The question is at which strain along [110] under uniaxial stress the onset of strong absorption of Ba2SnO4 (I4/mmm) reaches 5.144 eV, within 0.007 eV. I answer it with r2SCAN (shifted to the r2SCANh gap) calculations in VASP. I can run the calculations at -1, 0, +1 and +2 % and at no other settings.

Starting at +1 %, I get a value of 5.099 eV. The value is too low. With only one run I cannot tell the direction, so I try −1 % next and get 5.217 eV. A straight line through the last two results points to about +0.2 %. I run 0 %, the closest setting available, and it gives 5.147 eV. It falls within the tolerance, which ends the search after three runs.

I put all the runs described so far into the following table, in the order I made them.

| strain (%) | onset of absorption above 10 per μm (eV) |
|---|---|
| 1 | 5.099 |
| −1 | 5.217 |
| 0 | 5.147 |